The question here is at which biaxial strain in the (10-10) plane the in-plane stress of PtPb (NiAs type) reaches 1.4 GPa, within 0.2 GPa. We'll answer it with PBEsol calculations in Quantum ESPRESSO 7.5. Keep in mind that the choices are -1, -0.5, +0.5 and +1 %. We can't do a run at any other setting.

Our first run is at −0.5 %, and it comes out at −0.8 GPa. So far the result is too low. The physics helps here: more stretching needs more tensile stress. Following that, we pick +0.5 %, which comes out at 0.8 GPa. The linear estimate from the last two runs puts the target at about +0.87 %. At +1 %, the nearest option, we get 1.5 GPa. This is close enough to 1.4 GPa, within the tolerance, so the search is done after three runs.